The task is to find the biaxial strain in the (001) plane at which TaSiSnC (Pmm2) has a Fermi velocity of 4.0 ×10⁵ m/s, within 0.1 ×10⁵ m/s. The runs use PBE in VASP 6.6.1. All structures come from an earlier relaxation with PBEsol, a different method. Only the following settings are available: -2.4, -1.6, -0.8 and 0 %.

A first calculation at -2.4 % yields 4.5 ×10⁵ m/s. Result of the first run: too high, at an extreme setting. That leaves the settings on one side only. Next: -0.8 %, which gives 4.0 ×10⁵ m/s. Since this lies within the tolerance of the target value, no further runs are needed.